## Matching a target minimum direct gap within crystals of four elements

Which of 10 crystals of four elements reaches a minimum direct gap of 3.6 eV? A deviation of up to 0.1 eV is accepted. The candidates are calculated one after the other, using WC in ABINIT. Structures were not relaxed in this step. They had been relaxed beforehand with r2SCAN. The mean atomic mass is available for all candidates. The table shows it.

```json
[
  {"candidate": "Li4AlGa3O8 (P1)", "mean atomic mass (u)": 24},
  {"candidate": "AlGa2In3P6 (Pm)", "mean atomic mass (u)": 58},
  {"candidate": "Sr2TiSnO6 (P4/mmm)", "mean atomic mass (u)": 44},
  {"candidate": "AlInCdTe4 (I-4)", "mean atomic mass (u)": 109},
  {"candidate": "Na2Mg2SbP (P4mm)", "mean atomic mass (u)": 41},
  {"candidate": "ZrZnCu2Se4 (I-42m)", "mean atomic mass (u)": 75},
  {"candidate": "ZnCdSi2O6 (R3)", "mean atomic mass (u)": 33},
  {"candidate": "MgWPb2O6 (Fm-3m)", "mean atomic mass (u)": 72},
  {"candidate": "Zr2HfTiO8 (I-42m)", "mean atomic mass (u)": 45},
  {"candidate": "Na3ScCl4F2 (I4/mmm)", "mean atomic mass (u)": 29}
]
```

The choice of candidates relies on earlier results for crystals of four elements. There, the minimum direct gap mostly falls as the mean atomic mass rises. Those with a higher mean atomic mass mostly have a smaller minimum direct gap.

First, AlInCdTe4 is tried. Its minimum direct gap is 1.3 eV.

The result falls short. The search moves to a lower mean atomic mass. The candidate is AlGa2In3P6, at 58 u. The result is 1.0 eV.

With AlGa2In3P6, the value moved the wrong way. So the mean atomic mass alone does not decide the outcome. Since the value is too low, Li4AlGa3O8 follows. Its mean atomic mass of 24 u is lower. The calculation gives 3.6 eV.

The tolerance is met. This crystal is the result of the search.